# Finding the biaxial strain in the (001) plane at which Si3GeO8 (P2/m) reaches a target volume per atom

Calculations with PBEsol in VASP 6.6.1 are used to find the biaxial strain in the (001) plane at which the volume per atom of Si3GeO8 (P2/m) equals 8.418 Å³ within 0.010 Å³. The available settings are 0, +1, +2 and +3 %. No other setting can be run.

First, 0 %: the run gives 8.243 Å³.

It is known that stretching a crystal usually gives it more volume. Because the current value is too low, the next run used +1 % and obtained 8.329 Å³.

A linear estimate puts the target at roughly +2.0 %, so the next run is at +2 %, the closest setting. It gives 8.419 Å³.

This is within the tolerance. The search is complete after three runs.